Finding the strain along [1-100] under uniaxial stress that gives MgAl (R-3m) the wanted Fermi velocity

The aim here is to find the strain along [1-100] under uniaxial stress at which MgAl (R-3m) has a Fermi velocity of 11.44 ×10⁵ m/s, within 0.01 ×10⁵ m/s. The calculations use PBEsol in VASP 6.6.1. We only have calculations at -3, -2, -1 and 0 %, so those are the settings to choose from.

At -3 %, the first result is 11.40 ×10⁵ m/s. At the end of the range, the first run gave a value that is too low. That leaves settings on one side only. Next is -1 %, which gives 11.51 ×10⁵ m/s. A straight line through the last two runs reaches the target at about -2.3 %. The nearest available setting is -2 %, which gives 11.44 ×10⁵ m/s. That meets the target: at -2 % the value is 11.44 ×10⁵ m/s, after three runs.